Aim: a crystal among 13 crystals that contain indium with a band gap of 2.3 eV, within 0.1 eV. Method: PBE0+D3(BJ) in the unnamed code, one candidate at a time. For the structures, I used those obtained earlier by relaxation with PBEsol.

Known beforehand is the mean atomic mass of each candidate, as listed here:

```
candidate	structure	mean atomic mass (u)
YScAl2In2N6	Pm	41.8
InAs	wurtzite	94.9
Y3ScAl4In4N12	P3m1	43.6
Sc2Ga5InN8	P-42m	41.6
YSc3Al4In4N12	P3m1	40.0
YAlInN3	P3m1	45.5
Y3Al2GaIn2N8	Cm	45.8
ScInN2	P4/mmm	46.9
ScInN2	Fd-3m	46.9
ScAl2InO6	P2_1/c	31.0
ScInN2	R-3m	46.9
Sc3In2N5	C2/m	43.5
ScInN2	Imma	46.9
```

I guide the choice by a trend seen in earlier results for crystals that contain indium: those with a higher mean atomic mass mostly have a smaller band gap.

1. For the first candidate, Sc2Ga5InN8, the result is 4.0 eV.
2. Since the result exceeds the target, I choose ScInN2 (P4/mmm), with a higher mean atomic mass of 46.9 u. It yields 2.3 eV.

This crystal is the one I was looking for, so the search ends here.